r2SCAN calculations in the unnamed plane-wave code are used to find, among 15 crystals of three elements, one with a mean nearest-neighbour distance of 2.4396 Å. A result within 0.0400 Å counts as a match. Candidates are calculated one by one.

The table below gives the known mean atomic mass of every candidate.

```
candidate,structure,mean atomic mass (u)
ZrHf3Si8,Cm,71
ZrGe3O8,Cmmm,36
Ni3PdSi4,Pm,49
TiCo2Hg,Heusler,92
Cd2As2O7,C2/m,44
ZnAgPt2,Pmmm,141
In2Ni3Cu,P-6m2,78
Ni3SeO6,R3,35
Zr3HfO8,Amm2,48
ZnGeO3,Pnma,37
Mn3AlCo4,Im-3m,53
CrIn2F4,I4/mmm,51
YMgAg,P-62m,74
La4InTe3,I4/mmm,132
AlInO3,Cm,38
```

Within crystals of three elements, the mean nearest-neighbour distance is mostly larger where the mean atomic mass is higher. Earlier results show this trend. It guides which candidate comes next.

1. ZnAgPt2 is calculated first. It gives 2.7135 Å.
2. Too high. La4InTe3 is chosen next for its lower mean atomic mass of 132 u. The result is 3.2522 Å.
3. The run for La4InTe3 went the wrong way. The mean atomic mass evidently does not settle the outcome by itself. To lower the result, a candidate with a lower mean atomic mass is selected, namely YMgAg (74 u). It yields 2.9235 Å.
4. The result is above the target. The next candidate should have a lower mean atomic mass. ZrGe3O8, at 36 u, gives 1.9100 Å.
5. The last two points, joined by a straight line, reach the target near a mean atomic mass of 56 u. Mn3AlCo4 is the nearest candidate left (53 u). It gives 2.4554 Å.

This crystal is the one sought. The search ends.